The runs below search for the biaxial strain in the (0001) plane that gives MoS2 (P6_3/mmc) a minimum direct gap of 1.752 eV, allowing 0.009 eV either way. They were done with r2SCAN in GPAW 26.7.0. The calculations use structures that had first been relaxed with PBE+D3(BJ). Within this data set, results can only be looked up at -0.5, 0, +0.5 and +1 %.

A first run is made at -0.5 %. It gives 1.866 eV. The first run used a setting at one end of the available range, and its value came out too high. Only settings on one side of it remain, so the next run uses +0.5 %. It gives 1.748 eV. This is within the tolerance, and the search ends after two runs.